### On the choice of pressure for a given mean nearest-neighbour distance of YTlAu2 (Heusler)

The aim is to find the pressure at which the mean nearest-neighbour distance of YTlAu2 (Heusler) reaches 3.0667 Å, within 0.0010 Å. This is determined by a series of PET-OMat-S calculations in UPET 0.3.1. Calculations are available only at the following settings: 0, 0.5, 1 and 1.5 GPa.

The search begins at 1.5 GPa, where the result is 3.0516 Å. So far the value is too low. It is known that pressure usually brings the atoms closer together. The search therefore moves to 0.5 GPa, and the result is 3.0671 Å.

This agrees with the target of 3.0667 Å within the tolerance, and the search ends after two runs. Interpolating between the calculated points, the setting for exactly 3.0667 Å is estimated at about 0.526 GPa.